**Searching crystals that contain tellurium for a wanted maximum zone-centre phonon frequency without LO shift**

Here it is shown how one of 10 crystals that contain tellurium can be found with a maximum zone-centre phonon frequency without LO shift within 10 cm⁻¹ of 347 cm⁻¹. Each calculation is made with r2SCAN in VASP and covers a single candidate. The mean nearest-neighbour distance of each candidate is known from earlier calculations and is listed in the following table.

| candidate | structure | mean nearest-neighbour distance (Å) |
|---|---|---|
| SnPbTe2 | Pmm2 | 3.108 |
| Ga2TeS | P4/mmm | 2.789 |
| SnPb3Te4 | R3m | 3.136 |
| TeO3 | R-3c | 1.914 |
| NbTe | NiAs type | 2.786 |
| MgHg2Te2S | P3m1 | 2.653 |
| LuTe | rock salt | 3.006 |
| BaPdTe | I4_1md | 2.987 |
| Cu2HgSiTe3S | Cm | 2.416 |
| AlAuTe2 | I-42d | 2.667 |

Among crystals that contain tellurium, a larger mean nearest-neighbour distance has mostly been found together with a lower maximum zone-centre phonon frequency without LO shift in earlier results. The search is guided by this rule. A value of 452 cm⁻¹ is obtained for Cu2HgSiTe3S, the first candidate. The value is too high. The next candidate is therefore MgHg2Te2S, whose mean nearest-neighbour distance of 2.653 Å is larger, and 352 cm⁻¹ is found for it. Since the result is close enough to the target, 347 cm⁻¹, this crystal is taken as the answer.